## Matching a wanted formation energy among crystals that contain barium

There are 12 crystals that contain barium to choose from. We want one with a formation energy of −3.14 eV/atom, give or take 0.05 eV/atom. Each candidate is calculated in turn with SevenNet-0 in SevenNet. For each candidate, the volume per atom comes from earlier calculations. They are listed here.

```
candidate               volume per atom (Å³)
Ba4ZrSn3O12 (Im-3m)                    14.86
Ba4Zr2SnPbO12 (I4/mmm)                 15.46
Ba3ZrSn2O9 (Cmmm)                      14.93
Ba2TiTaO6 (P4/mmm)                     13.74
BaSrI2F2 (P2_1/m)                      35.52
BaSrSnPbO6 (Pmm2)                      15.26
Ba2SrCaO8 (Immm)                       15.60
Ba2TiSnO6 (P4mm)                       14.07
BaCa3Ti4O12 (Im-3m)                    12.10
BaZrTi2O7 (Imma)                       12.72
Ba2HfNbO6 (P4/mmm)                     14.60
BaSn2PbO6 (I-42m)                      14.36
```

The choice follows a trend seen in earlier results for crystals that contain barium. In these crystals, the formation energy mostly rises with the volume per atom. A larger volume per atom usually means a higher formation energy. BaZrTi2O7 comes first. It gives −3.03 eV/atom. The result is above the target. We turn to a crystal with a smaller volume per atom: BaCa3Ti4O12, at 12.10 Å³. Its result is −3.12 eV/atom. This crystal is the one that was sought, and the search stops.